We seek the shear strain between [11-20] and [1-100] that brings the Fermi velocity of MoN (NiAs type) to 6.64 ×10⁵ m/s. The tolerance is 0.01 ×10⁵ m/s. Calculations use optB88-vdW in SIESTA 5.4.2. Calculations are available only at 0, +1.8, +3.6 and +5.4 %.

We start at 0 %. This gives 6.69 ×10⁵ m/s.

The search began at an end of the available settings. That result exceeds the target. The next candidate is +3.6 %, on the only side left. It yields 6.55 ×10⁵ m/s.

The last two runs suggest, by a straight line, about +1.3 %. The closest setting we can use is +1.8 %. It yields 6.64 ×10⁵ m/s.

The tolerance is met, and the search ends here.